# Matching a required shear modulus within crystals that contain oxygen

Among 10 crystals that contain oxygen, a shear modulus of 76.66 GPa, within 2.00 GPa, is sought. Each candidate is calculated in turn with PBE+D3(BJ) in SIESTA 5.4.2.

Values of the formation energy, taken from earlier calculations, are listed for all candidates.

| candidate | formation energy (eV/atom) |
|---|---|
| ZnSn3O4 (Pmm2) | -1.24 |
| Ba2NaClO6 (Fm-3m) | -1.56 |
| Mg3HgO4 (Cmmm) | -2.20 |
| BaNaSrClO6 (F-43m) | -1.56 |
| Ba2LaSbO6 (C2/m) | -2.69 |
| Ba2InSbO6 (P4/mmm) | -2.14 |
| Cd4S3O (P-43m) | -0.76 |
| MgZn6O7 (Imm2) | -1.63 |
| MgZnO2 (P3m1) | -2.12 |
| MgZnO2 (R-3m) | -2.20 |

The choice is guided by earlier results for crystals that contain oxygen: a higher formation energy usually comes with a lower shear modulus.

BaNaSrClO6 is calculated first and gives 61.55 GPa.

The result lies below the target, so MgZnO2 (P3m1) is tried next, as its formation energy is lower (-2.12 eV/atom). It gives 41.25 GPa.

The result for MgZnO2 (P3m1) moved away from the target, against the rule of thumb, so formation energy is not all that counts. A lower formation energy should bring the value up, so Mg3HgO4 is chosen, with -2.20 eV/atom. Its result is 75.46 GPa.

That is close enough to the target, and this crystal is the one looked for.